Which of 12 crystals that contain oxygen has a mean nearest-neighbour distance of 2.0401 Å, within 0.0100 Å? The mean nearest-neighbour distance is calculated with r2SCAN in VASP, one candidate at a time.

Each candidate's mean atomic mass is known in advance and listed below.

| candidate | mean atomic mass (u) |
|---|---|
| Li4GeCO6 (C2) | 17 |
| Hf3N2O3 (Cmc2_1) | 76 |
| Si2GeSnO8 (Cmm2) | 31 |
| LaAl4Bi3O12 (Im-3m) | 53 |
| Sc2O3 (Pbcn) | 28 |
| BaCaW2O8 (I-4) | 56 |
| PbTiO3 (P4mm) | 61 |
| NbInO4 (P2/c) | 45 |
| Zr3HfO8 (C222) | 48 |
| ZrSiO4 (I4_1/a) | 31 |
| Cd3SiO (Imma) | 76 |
| SiSn3O8 (P-4m2) | 43 |

For crystals that contain oxygen, earlier results show mean atomic mass and mean nearest-neighbour distance mostly rising together. A higher mean atomic mass therefore points to a larger mean nearest-neighbour distance.

Candidate one is Si2GeSnO8, at 1.8144 Å.

The value falls short of the target, which points to a higher mean atomic mass. LaAl4Bi3O12, with 53 u, gives 2.0376 Å.

The target is met by LaAl4Bi3O12, at 2.0376 Å, after two runs.